Screening nitrogen interstitials for a target defect formation energy

We look among 9 nitrogen interstitials for one with a defect formation energy of -4.0 eV, within 0.4 eV. Each candidate is calculated separately with PBEsol in VASP 6.6.1.

Earlier calculations give the maximum shift of a host atom of each candidate, as listed in the table below.

```
candidate  crystal structure                            defect  max. shift of a host atom (Å)
Ti3Ag               P6_3/mmc  N interstitial, cell of 25 atoms                            0.0
Li3Cu2O4                C2/m  N interstitial, cell of 28 atoms                            0.8
AlN              zinc blende  N interstitial, cell of 55 atoms                            0.6
Hf2S                P6_3/mmc  N interstitial, cell of 25 atoms                            0.1
ScInN2                  P3m1  N interstitial, cell of 37 atoms                            0.5
GaN              zinc blende  N interstitial, cell of 33 atoms                            0.6
TaNbC2                 P-3m1  N interstitial, cell of 33 atoms                            0.3
AlNiCu                  I4mm  N interstitial, cell of 28 atoms                            0.5
HfN                NiAs type  N interstitial, cell of 37 atoms                            0.7
```

Earlier results for nitrogen interstitials show that those with a larger maximum shift of a host atom mostly have a higher defect formation energy. We use this to decide which candidate to try next.

Starting with the N interstitial in HfN, we find a defect formation energy of 3.0 eV. That is too high, so the next candidate has a smaller maximum shift of a host atom: the N interstitial in TaNbC2, with 0.3 Å. It gives 2.3 eV. The value exceeds the target, so the N interstitial in Ti3Ag, with a smaller maximum shift of a host atom of 0.0 Å, comes next and gives -4.5 eV. The result is below target, so the N interstitial in Hf2S, with a larger maximum shift of a host atom of 0.1 Å, is next. It gives -3.9 eV. This is the crystal that meets the target of -4.0 eV, so the search is complete.